In this example we want to find the biaxial strain in the (0001) plane at which the volume per atom of Ta3Nb5N8 (P3m1) comes to 11.35 Å³, within 0.05 Å³. We answer this with calculations using PET-OMat-S in UPET. Only -3, -1.5, 0, +1.5 and +3 % are available as settings for the runs, and any answer must be chosen from among them.

We begin with a first run at 0 %, which gives 11.05 Å³. Because the current value is too low, we need to push it the other way. Here a basic physical fact helps: stretching a crystal usually gives it more volume. Following it, we choose +1.5 % and obtain 11.32 Å³. This is close enough to 11.35 Å³ to count as a match, so no further runs are needed. In total we made two runs.